### Locating a chosen ionisation energy among films with (11-20) faces

The task is to find, among 12 films with (11-20) faces, one whose ionisation energy is 6.111 eV within 0.070 eV. Candidates are calculated one by one with PBEsol, using Quantum ESPRESSO. The table that follows lists the band gap of each candidate, taken from earlier calculations.

```
candidate,crystal structure,film,band gap (eV)
Sc2Al5In3N10(11-20),–,"8 Å, Sc at the surface",1.7
Ga2AsP(11-20),R3m,5.9 Å,0.2
Y2ScAlO6(11-20),P-6m2,3.5 Å,3.6
ZnPbS2(11-20),R3m,3.9 Å,1.9
RbKPtC2(11-20),–,"10 Å, Rb at the surface",0.7
CdHg4Te4Se(11-20),R3m,9.1 Å,0.7
MgZnCd3Te5(11-20),R3m,6.8 Å,1.7
AlInS3(11-20),R3c,6.3 Å,1.2
Cd2PCl(11-20),P3m1,8.6 Å,0.9
BaSrI2F2(11-20),R-3m,8.5 Å,3.3
Mg2Zn2CdS5(11-20),R3m,5.9 Å,2.6
Al3Ga2SbAs4(11-20),R3m,4.1 Å,1.6
```

For films with (11-20) faces, earlier results link a larger band gap to a higher ionisation energy in most cases. The choice of the next candidate follows this rule.

Calculated first, Ga2AsP(11-20) has an ionisation energy of 5.184 eV. Since the value falls short of the target, the search moves to AlInS3(11-20), whose band gap of 1.2 eV is larger. Its result is 6.122 eV. That matches the target of 6.111 eV within the tolerance, so this is the crystal that was looked for.